Here we're looking for the biaxial strain in the (001) plane that gives ZrN (rock salt) a volume per atom of 12.353 Å³, within 0.030 Å³. The calculations are done with PBE in VASP 6.6.1. Keep in mind that the choices are 0, +1, +2 and +3 %. We can't do a run at any other setting.

First try: 0 %, which gives 12.137 Å³. The value so far is too low, and we know that stretching a crystal usually gives it more volume. That points us to +1 %, which gives 12.333 Å³. This result meets the target within the tolerance, and with two runs made, we're finished.